This section seeks the isotropic strain that brings the energy above the undeformed crystal of GaN (wurtzite) to 18 meV/atom within 2 meV/atom, using a series of PBE calculations in the unnamed plane-wave code. The set of settings at which calculations were possible is limited to +0.6, +1.2, +1.8, +2.4 and +3 %.

At +1.2 %, the initial run yields 8 meV/atom.

The search has so far produced a value that is too low. As the energy rises as the crystal is deformed further, the next run is made at +1.8 %, which returns 17 meV/atom.

With this result inside the tolerance, the search is complete after two runs.